Which biaxial strain in the (001) plane gives AlCuBrN (I2_12_12_1) a strain normal to the plane of -1.335 %? A deviation of up to 0.100 % is accepted. The strain normal to the plane is calculated with PET-MAD-S 1.6 in UPET. Only -1.6, -0.8, +0.8 and +1.6 % are open to calculation.

A first calculation at -1.6 % gives 1.357 %.

The result is too high, and a crystal that is stretched in a plane usually gets thinner across it. So +0.8 % is the next setting. It yields -0.685 %.

The linear estimate from the last two runs is about +1.56 %. We take +1.6 %, the nearest available, and obtain -1.360 %.

Close enough to the target of -1.335 %. The search ends after three runs.